We search 11 films with (100) faces for an ionisation energy of 9.10 eV, allowing 0.20 eV. The ionisation energy of each candidate is computed separately with HSE06@PBE in GPAW. The crystal structures had been relaxed with LDA before these calculations.

For each candidate, the band gap is known from earlier calculations and is shown below.

| candidate | crystal structure | film | band gap (eV) |
|---|---|---|---|
| MgGeN2(100) | Pna2_1 | 13.7 Å | 2.77 |
| RbGaF4(100) | I-4m2 | 11.1 Å | 7.37 |
| Ga2InAs3(100) | Imm2 | 6.1 Å | 0.80 |
| GaTlSe2(100) | I4/mcm | 11.7 Å | 1.04 |
| HfO2(100) | P4_2/nmc | 5.3 Å | 4.12 |
| AlGaO3(100) | C2/m | 11.5 Å | 5.15 |
| SiPbO4(100) | Pmn2_1 | 6.0 Å | 1.75 |
| SnO2(100) | I4_1/amd | 6.0 Å | 2.95 |
| Al2InSb2As(100) | I-4m2 | 8.6 Å | 1.18 |
| Zr2TeSO2(100) | P2_1 | 5.8 Å | 2.03 |
| RbGaClF3(100) | – | 7 Å, Cl at the surface | 6.83 |

In earlier results for films with (100) faces, the band gap and the ionisation energy mostly rose together, with a larger band gap matching a higher ionisation energy. This informs which candidate comes next.

We begin with Ga2InAs3(100), which gives 5.29 eV.

Since the value is below the target, we turn to AlGaO3(100), with a larger band gap of 5.15 eV. It returns 8.08 eV.

The straight line through the last two results reaches the target at a band gap of about 6.74 eV. Next is RbGaClF3(100), whose band gap of 6.83 eV is nearest, and the result is 9.22 eV.

That meets the target of 9.10 eV within the tolerance. The search ends here, after three runs.